The task is to find, among 11 crystals of space group Pmn2_1 that contain selenium, a crystal whose minimum optical phonon frequency is 87.98 cm⁻¹, allowing a deviation of 3.00 cm⁻¹. We calculate the candidates one after another with MACE-MPA-0 in MACE 0.3.16.

Earlier calculations have already given the mean nearest-neighbour distance of every candidate. These values are collected in the following table.

```
candidate,mean nearest-neighbour distance (Å)
FeTeSe,2.418
RuTeSe,2.540
OsTeSe,2.534
Zn2TeSe,2.540
MnCoSeC,2.018
CuAgSb2Se4,2.538
In2SeS,2.589
Co2SeC,1.998
TiNbSe4,2.551
FeSeS,2.269
Pb2SeS,2.991
```

For crystals of space group Pmn2_1 that contain selenium, earlier results suggest a simple rule: where the mean nearest-neighbour distance is larger, the minimum optical phonon frequency is mostly lower. We let this rule guide the search.

The first candidate is In2SeS, with a calculated minimum optical phonon frequency of 34.96 cm⁻¹.

Since the value is too low, the next candidate should have a smaller mean nearest-neighbour distance. We take FeSeS (2.269 Å) and find 132.06 cm⁻¹.

If we draw a straight line through the last two results, we expect the target near a mean nearest-neighbour distance of 2.414 Å. The closest remaining crystal is FeTeSe (2.418 Å), which yields 94.18 cm⁻¹.

A linear estimate from the last two results suggests a mean nearest-neighbour distance of roughly 2.442 Å. Among those left, OsTeSe is the nearest, at 2.534 Å. Its result is 87.24 cm⁻¹.

This is the crystal we were looking for, and the search ends here after four runs.